Calculations with LDA in SIESTA 5.4.2 are used to identify which of 14 crystals of space group Fm-3m that contain oxygen reaches a band gap of 3.1 eV, within 0.1 eV. The candidates are treated one at a time.

The table below lists the candidates together with their formation energy, as obtained in earlier calculations.

```
candidate  formation energy (eV/atom)
Rb2TaNbO6                      -2.987
Ca2ScTaO6                      -3.596
Ba2ZrTaO6                      -3.652
SrIrPb2O6                      -1.651
Rb2NbVO6                       -2.692
Sr2TaAlO6                      -3.608
KBa2BrO6                       -1.852
Ba2LiBrO6                      -1.931
TiSnPb2O6                      -2.284
Ba2MgWO6                       -3.352
Sr2InPO6                       -2.738
Ba2TiPbO6                      -2.880
Ba2ScTaO6                      -3.744
Ba2CaMoO6                      -3.222
```

Earlier results for crystals of space group Fm-3m that contain oxygen show that those with a higher formation energy mostly have a smaller band gap, and this guides the choice among the candidates.

1. The first calculation, for Rb2TaNbO6, yields 1.6 eV.
2. Too low, then. Moving to a lower formation energy leads to Ba2ScTaO6 (-3.744 eV/atom), for which the calculation returns 3.0 eV.

That matches the target of 3.1 eV, so this crystal is the one being looked for.